The question: at which pressure does the density of Sr3BiAs (Pm-3m) reach 4.73 g/cm³, within 0.03 g/cm³? We answer it with r2SCAN calculations in the unnamed code. Only 0, 1.5, 3 and 4.5 GPa can be used as settings.

First run: 0 GPa. Result: 4.53 g/cm³. So far the value is too low. Physics helps here: pressure raises the density. The next run therefore uses 3 GPa and gives 4.92 g/cm³. Draw a straight line through the last two points. It hits the target near 1.5 GPa. The next run is at 1.5 GPa and gives 4.74 g/cm³. This meets the target of 4.73 g/cm³. The search took three runs.